The pressure is sought at which the Fermi velocity of MoC (WC type) comes to 5.844 ×10⁵ m/s, within 0.009 ×10⁵ m/s. The Fermi velocity is calculated with LDA in Quantum ESPRESSO. Only the settings 0, 3, 6, 9 and 12 GPa are available for calculation.

Run 1 (0 GPa): 5.755 ×10⁵ m/s. Since the first run already sat at an end of the range and came out too low, every remaining candidate lies on one side of it. Next: 6 GPa. Result: 5.848 ×10⁵ m/s.

The result lies within the tolerance around the target 5.844 ×10⁵ m/s. The search stops after two runs. Exact value 5.844 ×10⁵ m/s: at about 5.74 GPa, by interpolation between runs.